At what share of Sb replaced by As does the lattice parameter c of AlGaIn2Sb4 (R3m) reach 14.18 Å, to within 0.05 Å? We answer this with PET-OMAD-S calculations in UPET. Calculations are available only at 0, 25, 62.5, 75 and 100 %, so the answer has to be one of these settings.

The first run, at 75 %, gives 14.04 Å. Too low so far. Since one run alone does not show which way to go, a second one follows at 62.5 %, yielding 14.19 Å. This lies within the tolerance, so 14.18 Å counts as reached after two runs in total. If we interpolate between the runs, we find that precisely 14.18 Å corresponds to about 63.3 %.